Among 12 crystals that contain aluminium, we looked for one with a mean nearest-neighbour distance of 2.71 Å, allowing 0.03 Å, and evaluated the candidates one by one with AM05 in SIESTA 5.4.2.

The table gives the known mean atomic mass of every candidate.

| candidate | structure | mean atomic mass (u) |
|---|---|---|
| Al4GaP5 | I-4m2 | 33 |
| Al2W2SO7 | Imm2 | 47 |
| Al6GaSbAs6 | Cm | 57 |
| Al2Ga5InSb2P6 | Pm | 59 |
| AlNi2As | Pmc2_1 | 55 |
| ZnAl2O4 | spinel | 26 |
| AlGaIn2Te2Se2 | C2 | 92 |
| GaAlAs2 | P-4m2 | 62 |
| LaAlO3 | I4/mcm | 43 |
| Al2GaInO6 | Cm | 33 |
| ZrAlPd | Imma | 75 |
| Al2In3BAs6 | Cm | 72 |

For crystals that contain aluminium, earlier results show a larger mean nearest-neighbour distance mostly where the mean atomic mass is higher, so this trend guides the search. The search began with AlNi2As, with a result of 2.35 Å. Since the result is too low, we chose ZrAlPd, whose mean atomic mass is higher at 75 u, and obtained 2.73 Å. The result falls within the tolerance, so this is the crystal the search was looking for.